Runs with r2SCAN in VASP 6.6.1 are used to find the strain along [110] under uniaxial stress at which KCdSb (P4/nmm) has a volume per atom of 31.968 Å³, to within 0.020 Å³. Calculations are available only at the following settings: -1.5, -0.75, 0, +0.75 and +1.5 %.

The search begins at 0 %, which gives 32.169 Å³. The next run uses -0.75 % and gives 32.067 Å³. This choice follows from the value so far being too high, since stretching a crystal usually gives it more volume. A linear estimate based on the last two runs gives about -1.48 %. Taking the nearest available setting, -1.5 %, the result is 31.968 Å³. The result agrees with the target of 31.968 Å³ within the tolerance, so the search stops here.